Calculations with PET-OMAD-S+D3(BJ) in UPET 0.3.1, made for one candidate at a time, are used to identify which of 11 crystals of space group Pm that contain nitrogen has a lattice parameter b of 2.993 Å, within 0.010 Å.

For all candidates, the mean atomic mass is known already, as listed here.

```
candidate   mean atomic mass (u)
SiGe5N8                    35.95
Si5SnN8                    26.51
ScAl3In4N8                 43.58
Ge2SiN4                    32.77
Si5GeN8                    23.22
Si3Ge3N8                   29.59
YAlGa2N4                   38.92
AlGaIn2N4                  47.80
Si5PbN8                    32.83
HfSiGeN4                   47.89
Al7GaN8                    23.17
```

Guided by earlier results for crystals of space group Pm that contain nitrogen, in which a higher mean atomic mass mostly came with a larger lattice parameter b, the search picks its candidates accordingly. The search starts with Si5SnN8, whose lattice parameter b is found to be 2.979 Å. Too low a result leads to Si3Ge3N8, a candidate with a higher mean atomic mass (29.59 u). The calculation gives 2.987 Å. The result matches the target of 2.993 Å within the tolerance, so this is the crystal that was looked for.